**Searching over the shear strain between [001] and [110] to reach a target minimum direct gap for Mg2SiO4 (spinel)**

In this example we wanted to know at which shear strain between [001] and [110] the minimum direct gap of Mg2SiO4 (spinel) reached 6.55 eV, within 0.01 eV. We answered this with HSE06+D3(BJ) calculations in VASP. As a first step, done beforehand, the crystal structures had been relaxed with PBE. We could only run calculations at 0, +1.8, +3.6 and +5.4 %, so we limited the search to these settings.

The first run, at 0 %, gave 6.62 eV.

We had started at one end of the range, and the result there was already too high. Because no setting lay further out on that side, the search could only continue in the other direction. The next run used +3.6 % and returned 6.55 eV. That was close enough, and the search ended here.